This memo records a search among 10 crystals that contain silicon for a minimum direct gap of 7.05 eV within 0.20 eV, calculating one candidate at a time with HSE06 in the unnamed plane-wave code. Structural relaxation was done separately, with PBEsol, prior to these calculations. The mean atomic mass of each candidate is already known and is listed below.

| candidate | structure | mean atomic mass (u) |
|---|---|---|
| ZrSiO4 | P-3m1 | 30.6 |
| Si3CO8 | R3m | 18.7 |
| Si3N4 | P6_3/m | 20.0 |
| Mg2SiSnN4 | I-4 | 31.4 |
| SiGe2SnO8 | Cmm2 | 35.0 |
| ZrSi3C4 | P3m1 | 27.9 |
| HfSi2GeO8 | Pm | 36.3 |
| Na6WSiO8 | P2 | 29.9 |
| Sr4AlGa3Si4H4 | P3m1 | 43.9 |
| TiSiO4 | P2 | 23.3 |

For crystals that contain silicon, earlier results show that those with a higher mean atomic mass mostly have a smaller minimum direct gap. The next candidate is chosen on this basis.

The search starts with SiGe2SnO8, which gives 3.69 eV.

The last value is too low. Moving to a lower mean atomic mass, the next candidate is Si3N4, with 20.0 u. It gives 5.99 eV.

The result is below the target, so the next candidate has a lower mean atomic mass: Si3CO8, at 18.7 u. It gives 6.92 eV.

The target of 7.05 eV is met by this crystal, and the search stops here.